### Li2Se (antifluorite): adjusting pressure to reach a given change in volume per atom

This entry determines, by vdW-DF-cx calculations in VASP, the pressure at which Li2Se (antifluorite) attains a change in volume per atom of -12.5 % within 0.5 %. I can only run calculations at the following settings: 2, 4, 6 and 8 GPa.

The run at 4 GPa comes first and gives -9.3 %. This lies too high, but from one point I cannot tell which way the setting should move. A second run at 2 GPa gives -5.2 %. On a straight line through the last two runs the target lies at about 5.6 GPa, so I go to 6 GPa, the nearest setting on offer. It gives -12.7 %. This result lies close enough to -12.5 %, and the search ends after three runs.